### Locating the share of P replaced by N at which BP (zinc blende) attains a required volume per atom

The aim here is to find the share of P replaced by N for which BP (zinc blende) has a volume per atom of 7.45 Å³, to within 0.30 Å³. Calculations were carried out with VASP 6.6.1 at the PBEsol level. Runs are available at 0, 33.3, 66.7 and 100 % and at no other settings.

At 100 %, the calculated value is 5.87 Å³.
An undershoot at the very first run, which used the outermost setting, leaves a single direction open. Moving one step in that direction, to 66.7 %, gives 7.65 Å³.
With the target of 7.45 Å³ now matched within the tolerance, the search ends after two runs.